Aim: find which of 10 crystals that contain magnesium reaches an effective electron mass of 0.45 mₑ, give or take 0.01 mₑ. Method r2SCAN+D3(BJ), program GPAW 26.7.0, one crystal at a time.

For each candidate the band gap is already known from earlier calculations, as follows.

| candidate | band gap (eV) |
|---|---|
| Mg2AsBr (R3m) | 0.5 |
| MgH2O2 (P-3m1) | 5.4 |
| MgBe7C4 (P-43m) | 1.3 |
| MgI2 (CdI2 type) | 4.2 |
| MgCd2SnO4 (Amm2) | 0.9 |
| MgCd3Se2S2 (Cmm2) | 1.8 |
| Mg2C (antifluorite) | 1.1 |
| Mg2In2Te2Se3 (P-3m1) | 1.6 |
| MgHfO3 (P4mm) | 2.6 |
| MgZrO3 (P4mm) | 2.9 |

I go by a trend from earlier results for crystals that contain magnesium: the ones with a larger band gap mostly also have a larger effective electron mass.

The first crystal I calculate is Mg2C, with an effective electron mass of 0.27 mₑ.

Since the value is too low, I pick MgI2, whose band gap is larger at 4.2 eV. Result: 0.48 mₑ.

The result is too high. Next is MgZrO3, with a band gap of 2.9 eV, which is smaller. It gives 0.46 mₑ.

This is the crystal sought. Search finished after three runs.